Using PET-OMat-S in UPET, we calculate the shear modulus of 14 crystals of space group R-3m one at a time until one comes to 43.03 GPa, within 3.00 GPa. From earlier calculations, the candidates have these values of mean nearest-neighbour distance:

| candidate | mean nearest-neighbour distance (Å) |
|---|---|
| ZrTaGe2 | 2.6627 |
| MnFe2Ni12Pd | 2.5022 |
| Y6ScInN8 | 2.4057 |
| ZrAg | 3.0194 |
| Nb5C2N3 | 2.2126 |
| Li2Zn4NiPt | 2.5443 |
| NiCuRu2 | 2.5826 |
| AlNi2Cu2 | 2.4854 |
| Li5BrCl4 | 2.6006 |
| Ac4CdHgGe2 | 3.4367 |
| In2FeCu4W | 2.6496 |
| Zr2NiRuSi2 | 2.5183 |
| Be2GaCo4Ge | 2.3635 |
| Fe6GeAs | 2.4524 |

Earlier results for crystals of space group R-3m show that those with a larger mean nearest-neighbour distance mostly have a lower shear modulus. This guides the choice of the next candidate.

For the first candidate, Nb5C2N3, the calculation gives 123.69 GPa.

The result lies above the target. We therefore move to ZrAg, with a larger mean nearest-neighbour distance of 3.0194 Å, and obtain 17.72 GPa.

Too low. The next candidate, ZrTaGe2, has a smaller mean nearest-neighbour distance (2.6627 Å) and gives 42.66 GPa.

The search is therefore over: this crystal meets the requirement.